**The Young's modulus of crystals of four elements and the selection of a candidate**

Among 15 crystals of four elements, the aim is to find one with a Young's modulus of 374.77 GPa, within 10.00 GPa, calculating one candidate at a time with PET-OMAD-S in UPET.

For each candidate, the mean nearest-neighbour distance is already known from earlier calculations and is given in the following table.

```
candidate    structure  mean nearest-neighbour distance (Å)
Al2GaIn3N6        P3m1                                1.996
AlGaSbP             Cm                                2.433
Al3In3Sb5As         Pm                                2.653
ZrVWC3            P3m1                                2.155
YNi2B2C         I4/mmm                                1.846
Al4SbP2N          Pmm2                                2.182
WSnTe2Se2          P-1                                2.631
ZrHf2TiN4           Cm                                2.195
YSc2InN4          Cmme                                2.256
Zr2Hf2CN3         C2/m                                2.260
Al2Ga2Sb3As         Pm                                2.557
Hf4Ni4Ge3Sn      P-43m                                2.523
Hf6NbC4N3          R3m                                2.253
TaWMo2N4          Pmm2                                2.168
Al3In3As5P        P3m1                                2.491
```

Among crystals of four elements, a larger mean nearest-neighbour distance has mostly gone with a lower Young's modulus in earlier results, and the choice of candidates follows this. The first candidate is Hf6NbC4N3, with a Young's modulus of 396.79 GPa. The result is too high, so the next candidate should have a larger mean nearest-neighbour distance: Zr2Hf2CN3, at 2.260 Å, which gives 372.65 GPa. Since the result is close enough to the target of 374.77 GPa, this is the crystal sought, found after two runs.